Target: an in-plane stress of −1.49 GPa for MgS (wurtzite), within 0.10 GPa. The setting to vary is the biaxial strain in the (0001) plane. All runs use PET-OMat-S in UPET 0.3.1. Only -1.6, -0.8, +0.8 and +1.6 % can be used. Other settings are not available for runs.

The opening run uses +1.6 %. It yields 1.37 GPa. The value so far is too high. It is known that more stretching needs more tensile stress. The next setting is therefore +0.8 %. It gives 0.70 GPa.

The last two runs suggest, on a straight line, a setting of about −1.81 %. The nearest available one is −1.6 %. At −1.6 %, the value is −1.44 GPa. This lies within the tolerance. The search took three runs.